The effective electron mass should be 0.236 mₑ, within 0.050 mₑ. Candidates: 14 crystals of two elements, calculated in turn with GLLB-SC in GPAW 26.7.0. The calculations used structures previously relaxed with PBEsol.

Known minimum direct gaps of the candidates, from earlier calculations:

```
candidate	structure	minimum direct gap (eV)
Li3Bi	Fm-3m	1.90
InF3	R-3c	7.87
TiO2	C2/m	5.20
HfO2	I4_1/amd	7.84
TiO2	P3_121	5.95
LiH	rock salt	6.31
MgTe	wurtzite	4.57
BaS	rock salt	4.48
CdF2	fluorite	6.61
K3Sb	P6_3/mmc	2.45
Sn3N4	I-43d	1.26
Li2Te	antifluorite	5.22
ZnSe	zinc blende	2.36
AlH3	R-3c	5.71
```

For crystals of two elements, earlier results link minimum direct gap and effective electron mass: where the minimum direct gap is larger, the effective electron mass is mostly larger as well. This sets the order of the search.

Run 1, InF3: 0.578 mₑ. Too high, so a crystal with a smaller minimum direct gap is next: CdF2 (minimum direct gap 6.61 eV). It gives 0.475 mₑ. Drawing a straight line through the last two results gives about 3.69 eV for the minimum direct gap. Of those left, BaS (4.48 eV) is nearest: 0.456 mₑ. To bring the value down, K3Sb is chosen for its smaller minimum direct gap (2.45 eV). Result: 0.254 mₑ. This crystal matches the target within the tolerance, which ends the search after four runs.